### A Young's modulus to order: picking from crystals that contain gallium

The goal is a crystal with a Young's modulus of 229 GPa, within 4 GPa, from a pool of 11 crystals that contain gallium. Calculations with PET-OMat-S, run in UPET, check the candidates one by one. Earlier calculations supply one number per candidate, the mean nearest-neighbour distance:

```
candidate	mean nearest-neighbour distance (Å)
GaIn3P4 (Amm2)	2.485
GaCoCuRu (P4mm)	2.516
Ga3SbAsP (Pmm2)	2.495
AlGa4InSb6 (Cm)	2.703
Ga2PN (P-4m2)	2.126
ZnGaInTe4 (I-4)	2.708
Ga4In2Sb3As3 (P3m1)	2.614
ScAl3Ga2N6 (Cm)	1.933
Al2Ga2AsP3 (Amm2)	2.395
AlGa5As4P2 (P1)	2.420
BaGa2B2 (I4/mmm)	2.461
```

A pattern from earlier results for crystals that contain gallium helps here: those whose mean nearest-neighbour distance is larger mostly have a Young's modulus that is lower. For AlGa4InSb6, the first candidate, the result is 64 GPa. That is too low, so the next candidate should have a smaller mean nearest-neighbour distance: ScAl3Ga2N6, at 1.933 Å. It gives 229 GPa. That matches the target of 229 GPa within the tolerance, so the search ends with this crystal.